# Tuning the minimum direct gap of Cd3HgTe4 (Cm) by thickness of a film with (010) faces

The aim here is to find the thickness of a film with (010) faces at which Cd3HgTe4 (Cm) has a minimum direct gap of 2.05 eV, to within 0.04 eV. The runs were done with PBEsol in VASP. Bear in mind that we can only look at 4.6, 6.9, 9.2 and 11.5 Å, since those are the settings for which runs can be done here.

A first calculation at 11.5 Å yields 1.18 eV. The first run sat at one end of the available settings and its value came out too low. That leaves only the settings on one side, so the next run uses 9.2 Å, which gives 1.37 eV.

The direction was right, but the step fell short. The next run, at 6.9 Å, gives 1.61 eV. The change went the right way but too little. Pushing on to 4.6 Å gives 2.06 eV. That meets the target within the tolerance, which ends the search after four runs.